Searching crystals of space group Immm for a given density of states near the Fermi level

Our target is a density of states near the Fermi level of 1.955 states/eV per atom, within 0.060 states/eV per atom, among 12 crystals of space group Immm. The density of states near the Fermi level is calculated one crystal at a time with LDA (VWN) in FLEUR. The structures used here had already been relaxed with PBE.

Here are the candidates with their known mean atomic mass:

```
candidate  mean atomic mass (u)
Ti3CN2                     30.6
Pt2Rh                     164.4
ZrNb2N3                    53.2
TiNbSi2                    49.2
Pt2Ru                     163.7
Pt2Ir                     194.1
W2MoN3                     84.3
Nb3CN2                     53.1
Pt2Os                     193.5
VNi2                       56.1
Pd3Pt2                    141.9
Hf2MoN3                    82.5
```

Earlier results give a guide for crystals of space group Immm: when the mean atomic mass is higher, the density of states near the Fermi level is mostly higher as well.

Our first calculation, for Ti3CN2, gives 0.367 states/eV per atom.

Below the target, so we choose Pt2Rh, whose mean atomic mass of 164.4 u is higher, and obtain 1.979 states/eV per atom.

That matches 1.955 states/eV per atom within the tolerance, so this crystal is our answer.